At what strain along [110] under uniaxial stress does the volume per atom of TiNbN2 (P4/mmm) reach 10.221 Å³, to within 0.007 Å³? We answer this with PET-MAD-S 1.6 calculations in UPET. Since calculations could be done at -1, -0.5, 0, +0.5 and +1 % only, the question must be answered among these values.

Starting at 0 %, we find 10.189 Å³. With the value too low, the relevant fact is that stretching a crystal usually gives it more volume. Accordingly the next run uses +1 %, giving 10.256 Å³.

From a straight line through the two latest points, the target should lie at roughly +0.48 %. A run at +0.5 %, the nearest setting to this, yields 10.222 Å³. This lies within the tolerance, so 10.221 Å³ counts as reached after three runs in total.